Which of 12 crystals that contain cadmium reaches an effective hole mass of 1.507 mₑ, within 0.080 mₑ? To answer this, the effective hole mass is computed with r2SCAN in the unnamed plane-wave code for one candidate at a time. Earlier calculations already provide the minimum direct gap for every candidate, and these values are collected in the following table.

```
candidate,structure,minimum direct gap (eV)
MgCd2WO6,I4/m,2.394
Zn5Cd2Se7,R3m,1.321
ScInCdO4,R3m,1.749
MgCd2Se3,Cmc2_1,1.751
Cd2Ge2AsP3,C2,0.947
KLuCdH6,P3m1,1.931
Mg5Cd2O7,C2/m,3.154
CdPb2SeS2,P-3m1,1.109
Cd5HgTe4Se2,P3m1,0.412
Ta2ZnCdO7,Imma,2.723
ZnCdHgTe3,P3m1,0.488
Mg2Cd2HgTe5,R3m,0.910
```

Since, among crystals that contain cadmium, the effective hole mass has mostly been larger where the minimum direct gap is larger, the workflow takes this into account when choosing the next candidate.

Starting the search, KLuCdH6 is calculated first and gives 0.400 mₑ. This is too low, so the next candidate should have a larger minimum direct gap. The choice is Ta2ZnCdO7, whose minimum direct gap is 2.723 eV, and it gives 1.545 mₑ. At 1.545 mₑ, the value for Ta2ZnCdO7 satisfies the target of 1.507 mₑ, so the search stops here after two runs.